I want to find, among 12 crystals that contain tin, one with an effective hole mass of 1.40 mₑ, within 0.05 mₑ. I compute the candidates one after another with r2SCAN+rVV10 in VASP 6.6.1. Earlier calculations give the following band gap for the candidates.

```
candidate	band gap (eV)
Si11Sn (C2)	0.653
SiSnC2 (P-4m2)	1.366
Sn3PbO4 (Cm)	1.625
SnPbBr4 (P4/nmm)	1.427
PtSnS4 (C2/m)	1.005
NaScSn2O6 (P4/mmm)	2.376
Si3SnO6 (R-3)	1.349
MgCdSn2O4 (P4mm)	1.323
GeSnO2 (P4mm)	0.677
SnPbCl4 (R-3m)	2.456
GeSnS4 (P-3m1)	0.951
HfSn2Se3S3 (Cm)	0.682
```

For crystals that contain tin, earlier results show the band gap and the effective hole mass mostly rising together: a larger band gap, a larger effective hole mass. I choose the candidates with this in mind. The first candidate is Si11Sn, which gives 0.21 mₑ. The value is below the target. I move to Sn3PbO4, whose band gap is larger (1.625 eV), and obtain 0.89 mₑ. The linear estimate points to a band gap of about 2.354 eV. I take NaScSn2O6, whose band gap of 2.376 eV is nearest among the remaining ones, and get 1.53 mₑ. After three runs I end the search here. By the results so far and the rule I followed, the band gap of the wanted crystal should lie between 1.625 eV and 2.376 eV. None of the remaining candidates has a value in that range. The nearest I came was 1.53 mₑ, for NaScSn2O6.